**Biaxial strain in the (0001) plane that gives SiC (P6_3mc) the wanted band gap**

The goal is a band gap of 1.747 eV for SiC (P6_3mc), within 0.020 eV. The setting varied is the biaxial strain in the (0001) plane. Calculations use AM05 in Elk 10.4.9. Before these calculations, the structures had been relaxed with PBE. Only the settings 0, +1.5, +3 and +4.5 % are available for runs.

The first run is at 0 %. It gives 2.125 eV. With +1.5 %, the second run gives 2.087 eV. It is chosen because the first run, made at the end of the range, gave a value that is too high. Only one side of the range was left to search. More change in the same direction is needed. The next run uses +3 %. It yields 1.901 eV. A linear estimate from the last two runs puts the target near +4.2 %. The closest setting that can be used is +4.5 %. It gives 1.736 eV. The result is close enough to the target. The search finishes after four runs.